Calculations with PBE in GPAW are carried out on 13 crystals of three elements, one at a time, to find one with a mean nearest-neighbour distance of 2.461 Å, within 0.020 Å.

For all candidates, the mean atomic mass is available in advance. The values are as follows.

\begin{tabular}{lr}
\hline
candidate & mean atomic mass (u) \\
\hline
TiTaW2 (P4/mmm) & 149.1 \\
TaNbP2 (Pmm2) & 84.0 \\
MgTiSe3 (R-3) & 61.8 \\
Mn2PI (Cm) & 66.9 \\
Y2Ti2O7 (Fd-3m) & 35.0 \\
YHF (half-Heusler) & 36.3 \\
AlInP2 (P-4m2) & 50.9 \\
CuAg2Sn (Pmm2) & 99.5 \\
HgPbS2 (R-3m) & 118.0 \\
CuAu2Sn3 (C2/m) & 135.6 \\
Cd2SeS (P6\_3mc) & 84.0 \\
Cd2HgTe3 (I-4m2) & 134.7 \\
ZrHfS4 (P2\_1/m) & 66.3 \\
\hline
\end{tabular}

The selection of candidates is guided by earlier results for crystals of three elements, in which a higher mean atomic mass mostly goes with a larger mean nearest-neighbour distance. TaNbP2 is taken as the first candidate. The calculated mean nearest-neighbour distance is 2.543 Å. The value lies above the target. The search therefore moves to Mn2PI, whose mean atomic mass of 66.9 u is lower, and obtains 2.456 Å. This is the crystal that was sought, and the search concludes here.